Calculations with PBEsol in CP2K are made for one candidate at a time to find which of 10 crystals that contain oxygen has a band gap of 3.5 eV to within 0.1 eV. Starting point: mean nearest-neighbour distance per candidate, from earlier calculations.

```
candidate            mean nearest-neighbour distance (Å)
ZrNbNO3 (P2_1)                                      2.02
Hf2SnO6 (Immm)                                      2.18
IrO2 (rutile)                                       1.95
ZrHfSe2O2 (Pmm2)                                    2.22
SrAlGaGe2O8 (P3)                                    1.82
TiGeO4 (P312)                                       1.77
Ti3SnO8 (P3m1)                                      1.81
LuScNb2O8 (P2)                                      1.95
Ti2SnPb3O9 (P4/mmm)                                 2.14
BaLi2MgP2O8 (P-3m1)                                 1.73
```

Among crystals that contain oxygen, a larger mean nearest-neighbour distance has mostly gone with a smaller band gap in earlier results, and the search uses this to choose the next candidate. The search begins with SrAlGaGe2O8, for which the result is 3.1 eV. The value falls short of the target. Next is TiGeO4, which has a smaller mean nearest-neighbour distance (1.77 Å). Result: 3.8 eV. A straight line through the last two results puts the target at a mean nearest-neighbour distance of about 1.79 Å. Of the remaining candidates, Ti3SnO8 (1.81 Å) is nearest. It gives 3.5 eV. The search ends with Ti3SnO8, which gives 3.5 eV. Three runs were needed.